At which strain along [110] under uniaxial stress does the volume per atom of GaP (zinc blende) reach 20.329 Å³, within 0.020 Å³? To answer this I ran calculations with r2SCAN in VASP. Please keep in mind that the runs are restricted to -2, -1, 0, +1 and +2 %.

The starting point was 0 %, where the result was 20.219 Å³. With the result too low, I relied on the fact that stretching a crystal usually gives it more volume. That points towards +1 %, which gave 20.332 Å³. With this result the target is met within the tolerance, after two runs.